Crystals that contain germanium screened for a given mean nearest-neighbour distance

Sought is a crystal among 8 crystals that contain germanium whose mean nearest-neighbour distance is 2.651 Å (within 0.020 Å). Candidates are calculated one after the other with rev-vdW-DF2, using CP2K.

The candidates are listed with their known mean atomic mass.

```
candidate,structure,mean atomic mass (u)
SiGe2C,R3m,46.3
SiGe2,Imma,57.8
PtIrSiGe,Pm,122.0
HgGeB2C,Pmn2_1,61.4
TaGe2,I4/mmm,108.7
SiGe2C,P-6m2,46.3
Ge4TeSe4S3,P3m1,69.2
ZrTiGe2,R-3m,71.1
```

The candidates were chosen with the help of a trend seen in earlier results for crystals that contain germanium: where the mean atomic mass is higher, the mean nearest-neighbour distance is mostly larger as well. The search is started with TaGe2. Its mean nearest-neighbour distance is found to be 2.780 Å. The value lies above the target, and a candidate with a lower mean atomic mass is taken: ZrTiGe2 (71.1 u), which gives 2.641 Å. This crystal matches the target of 2.651 Å within the tolerance and is taken as the result of the search.